This example shows how to search 8 crystals of space group R-3c that contain oxygen for a maximum atomic spin moment of 1.6 μB, to within 0.1 μB, by calculating the maximum atomic spin moment of one candidate at a time with PBEsol in Quantum ESPRESSO. Earlier calculations provide the following values of the mean nearest-neighbour distance for the candidates.

```
candidate  mean nearest-neighbour distance (Å)
MnCO3                                    1.469
Cr2O3                                    1.956
NaSr3IrO6                                2.166
FeBO3                                    1.509
FeCO3                                    1.457
Fe2O3                                    1.869
Sr3LiIrO6                                2.130
LaVO3                                    2.057
```

For crystals of space group R-3c that contain oxygen, earlier results suggest that the maximum atomic spin moment is mostly smaller where the mean nearest-neighbour distance is larger. This is our guide in choosing the next candidate.

Our first calculation is for NaSr3IrO6, and it gives 0.8 μB.

Since the value is too low, we look for a smaller mean nearest-neighbour distance. LaVO3 has 2.057 Å, and its result is 1.4 μB.

A straight line through the last two results puts the target at a mean nearest-neighbour distance of about 2.021 Å. Of the crystals left, Cr2O3 comes nearest, with 1.956 Å, and it gives 2.1 μB.

It is worth pausing to see why we stop here. The guiding rule, together with what we have calculated, tells us that mean nearest-neighbour distance ought to lie between 1.956 Å and 2.057 Å. When we check the remaining candidates, none of them does. The best result we obtained was for LaVO3, at 1.4 μB, after three runs in all.